Search over pressure for a chosen volume per atom of TaVMoSi6 (P2)

For TaVMoSi6 (P2), the pressure giving a volume per atom of 13.57 Å³, to within 0.02 Å³, was sought through a series of calculations with PBE in CP2K 2026.2. The runs were restricted to the following settings: 0, 1.5, 3 and 6 GPa.

Starting at 0 GPa, the calculation returned 13.68 Å³.

It was known that pressure lowers the volume per atom. As the value was too high, 1.5 GPa was chosen next, and it gave 13.58 Å³.

At 1.5 GPa the value of 13.58 Å³ met the target, and the search ended after two runs.